**Finding the crystal among crystals of the Cu3Au type with the wanted density of states near the Fermi level**

Among 9 crystals of the Cu3Au type, we are looking for a density of states near the Fermi level of 0.95 states/eV per atom, within 0.04 states/eV per atom, calculating one candidate after another with PBEsol in ABINIT 10.8.3. The crystal structures were relaxed beforehand with PBE.

The table gives the known mean atomic mass of each candidate.

| candidate | mean atomic mass (u) |
|---|---|
| TaIr3 | 189 |
| TaCo3 | 89 |
| Nb3Si | 77 |
| TaRu3 | 121 |
| Ti3Nb | 59 |
| TaAl3 | 65 |
| Ir3Si | 151 |
| Ti3Ag | 63 |
| TaRh3 | 122 |

Earlier results for crystals of the Cu3Au type show that those with a higher mean atomic mass mostly have a lower density of states near the Fermi level. We use this to guide the choice. Our first calculation, for TaIr3, gives 0.37 states/eV per atom. Too low. Going to a lower mean atomic mass, we tried TaRu3 (121 u) and got 1.16 states/eV per atom. The straight line through the last two results reaches the target at a mean atomic mass of about 139 u, so Ir3Si, with 151 u, is next. It comes out at 0.95 states/eV per atom. This crystal meets the target of 0.95 states/eV per atom, which completes the search.